## Screening crystals that contain lanthanum for a given mean nearest-neighbour distance

We search 12 crystals that contain lanthanum for a mean nearest-neighbour distance of 2.3166 Å, within 0.0300 Å, calculating one candidate after another with PET-OMat-S as implemented in UPET 0.3.1. The mean atomic mass is already known for each candidate and is listed below.

```
candidate,mean atomic mass (u)
La7Rh3 (P6_3mc),128.11
La2Ti3ZnO10 (I-4m2),40.42
La2InNi2 (P4/mbm),102.01
La2Mn2N3Cl3 (P-6m2),53.61
NaLaSi4 (Pmmm),45.71
La2ScRuO6 (P4/mmm),51.98
Sr2LaFeO6 (R-3),46.60
LaPt2GeSn (Pmm2),144.08
LaYO3 (P3m1),55.16
LaGe2 (P6/mmm),94.72
LaNiO3 (cubic perovskite),49.12
Ba2LaAl3O9 (P-3m1),42.57
```

The choice is guided by earlier results for crystals that contain lanthanum: those whose mean atomic mass is higher mostly have a mean nearest-neighbour distance that is larger.

First up is LaPt2GeSn, which gives 2.7380 Å.

That is too high, so we turn to a crystal with a lower mean atomic mass: La2InNi2, whose mean atomic mass is 102.01 u. It gives 2.8276 Å.

This moves away from the target despite the rule of thumb, a reminder that the mean atomic mass is only a rough guide. We continue with La2InNi2 set aside. Since the result is above the target, the next candidate should have a lower mean atomic mass. We pick Sr2LaFeO6 (46.60 u), which gives 2.0873 Å.

A linear estimate from the last two results points to a mean atomic mass near 63.76 u. The nearest remaining candidate is LaYO3, at 55.16 u, which yields 2.3321 Å.

It therefore matches the target of 2.3166 Å, and the search is complete.